# Setting the in-plane stress of Na2Ga2Te3Se (Fmm2) by varying the biaxial strain in the (010) plane

The in-plane stress of Na2Ga2Te3Se (Fmm2) depends on the biaxial strain in the (010) plane. Runs with PBEsol in VASP are used to find where it comes to 1.523 GPa, within 0.200 GPa. Runs can only be done at -2.4, -1.2, +1.2 and +2.4 %. Nothing in between is available.

Starting at +1.2 %, the calculation returns 0.747 GPa.

We know that more stretching needs more tensile stress. With the value so far too low, the next setting to try is +2.4 %. It gives 1.421 GPa.

This meets the tolerance, which ends the search after two runs.